This section determines the share of B replaced by Si required for AlBAs2 (P-4m2) to reach a lattice parameter a of 3.7264 Å within 0.0040 Å. All runs were performed in UPET at the PET-OMat-S level. The runs are restricted to the settings 0, 6.25, 12.5 and 25 %.

The first setting tested was 25 %, giving 3.7884 Å. A value that was too high was obtained with the first run, which used an extreme setting. Settings on one side only are left to be tried. 12.5 % was run next and yielded 3.7357 Å. This moved towards the target without reaching it. Continuing in the same direction, 0 % gave 3.6914 Å. The target lies between the results at 0 % and 12.5 %, so 6.25 %, between the two, was tried next. It gave 3.7134 Å. Neither 6.25 % nor 12.5 % gives a result within the tolerance of the target, although 3.7264 Å lies between the two. No further settings are available between them. The best result is 3.7357 Å, obtained with 12.5 %, and the target corresponds to about 9.9 % on a straight line between the two results.

All runs described above are listed in the following table in the order in which they were carried out.

```
share replaced (%)   a (Å)
25                  3.7884
12.5                3.7357
0                   3.6914
6.25                3.7134
```